# Which of the crystals that contain cobalt has the wanted mean nearest-neighbour distance

This search runs through 15 crystals that contain cobalt, one calculation at a time, until one has a mean nearest-neighbour distance of 2.597 Å, within 0.010 Å. All calculations use optB88-vdW in SIESTA. To guide the choice, the table below gives the mean atomic mass of each candidate, which is known in advance.

| candidate | structure | mean atomic mass (u) |
|---|---|---|
| FeCoNiPt | Pmmm | 92.1 |
| Co2NiRu | P4/mmm | 69.4 |
| CoRu | R-3m | 80.0 |
| Fe3Co3Ni2 | Pmmm | 57.7 |
| Co4NiSi10 | C2/m | 38.4 |
| CoPtSi4 | P4/mmm | 61.1 |
| CoCuSe2 | P-4m2 | 70.1 |
| CoIr | P4/mmm | 125.6 |
| Co2SeSO | P-6m2 | 49.0 |
| TiCoCu2 | P4mm | 58.5 |
| SrCo2Ge2 | I4/mmm | 70.1 |
| AlCo | CsCl type | 43.0 |
| CoPt3 | Cu3Au type | 161.0 |
| InCoCu | P3m1 | 79.1 |
| CoNiPdSi6 | Imm2 | 43.6 |

Earlier results for crystals that contain cobalt show that those with a higher mean atomic mass mostly have a larger mean nearest-neighbour distance as well. This trend guides the choice among the candidates.

We start with Fe3Co3Ni2. Its mean nearest-neighbour distance is 2.474 Å.

Since the value falls short, the search moves to FeCoNiPt, whose mean atomic mass of 92.1 u is higher. It gives 2.582 Å.

Too low, so we move to a higher mean atomic mass. The choice is CoIr, whose mean atomic mass is 125.6 u, and its result is 2.597 Å.

With this, the target of 2.597 Å is met within the tolerance, and the search among the crystals is over.